Among 12 crystals of space group R3m that contain chlorine, we seek one with a maximum zone-centre phonon frequency without LO shift of 331.41 cm⁻¹ (within 20.00 cm⁻¹). Candidates are calculated singly, with PBE+D3(BJ) in VASP 6.6.1, until one meets this.

Previous calculations provide the mean nearest-neighbour distance of each candidate, and the table below gathers them together.

| candidate | mean nearest-neighbour distance (Å) |
|---|---|
| LiAlNCl | 2.13 |
| ZnCdAsCl | 2.49 |
| Mg2PCl | 2.45 |
| LiGaNCl | 2.13 |
| Zr2BrN2Cl | 2.36 |
| CdHgPCl | 2.55 |
| Cd2AsCl | 2.62 |
| LiInNCl | 2.29 |
| LiInPCl | 2.47 |
| NiICl | 2.53 |
| Hg2AsCl | 2.64 |
| NbSbN2Cl2 | 2.32 |

Within crystals of space group R3m that contain chlorine, earlier calculations suggest that a larger mean nearest-neighbour distance usually comes with a lower maximum zone-centre phonon frequency without LO shift. That tendency guides which candidate is tried next.

First, LiAlNCl is calculated, giving 642.42 cm⁻¹. Since the value exceeds the target, the next candidate should have a larger mean nearest-neighbour distance. This is Mg2PCl, at 2.45 Å, which yields 405.87 cm⁻¹. From the last two results, a straight line suggests a mean nearest-neighbour distance of about 2.55 Å. The remaining candidate closest to this is CdHgPCl (2.55 Å), giving 288.32 cm⁻¹. Assuming a straight line through the last two results gives an estimated mean nearest-neighbour distance of 2.51 Å. Of the candidates still open, ZnCdAsCl, with 2.49 Å, is closest. It gives 250.67 cm⁻¹. With ZnCdAsCl the value moved in the wrong direction, which shows that mean nearest-neighbour distance does not decide everything. The search continues. Since the value falls short of the target, the next candidate should have a smaller mean nearest-neighbour distance. This is LiInPCl, at 2.47 Å, which yields 322.54 cm⁻¹. Since this agrees with 331.41 cm⁻¹, the crystal sought has been found, after five runs.